**Solving for the biaxial strain in the (0001) plane at which MgCdS2 (R3m) reaches a target density**

The target is a density of 3.328 g/cm³ for MgCdS2 (R3m), within 0.008 g/cm³. The setting to vary is the biaxial strain in the (0001) plane. Each run uses PBE in GPAW. The search is limited to the settings -2, -1, 0, +1 and +2 %.

We start at 0 %. The result is 3.409 g/cm³.

The value so far is too high. We know that stretching a crystal usually lowers its density. The next setting is therefore +1 %. It gives 3.368 g/cm³.

Draw a straight line through the last two points. It meets the target near +2.0 %. At +2 %, the closest setting, we get 3.328 g/cm³.

The target of 3.328 g/cm³ is met within the tolerance. The search stops here.